For PtSb2 (Pa-3), which biaxial strain in the (001) plane gives a volume per atom of 22.39 Å³? A result within 0.04 Å³ counts. We find out with r2SCAN in the unnamed code. Only a fixed set of settings can be run: -2.25, -1.5, -0.75 and 0 %.

First run: at 0 %, we get 22.92 Å³. The last value was too high. Since stretching a crystal usually gives it more volume, the right move is toward −1.5 %. The result there is 22.40 Å³. Good, that is within the tolerance. No more runs are needed.